I tried to determine the biaxial strain in the (0001) plane at which Ni4Pt (R-3m) reaches a density of 12.126 g/cm³, allowing a deviation of 0.030 g/cm³. All runs were done with EAM in LAMMPS 22 Jul 2025. Runs were possible only at -2, -1, 0, +1 and +2 %, so I had to choose from these values.

For a starting point I chose −1 %. This gave 12.427 g/cm³. The value so far was too high. Since stretching a crystal usually lowers its density, I moved to +1 %, which gave 12.128 g/cm³. Because this result is within the tolerance of the target, I did not need any further runs.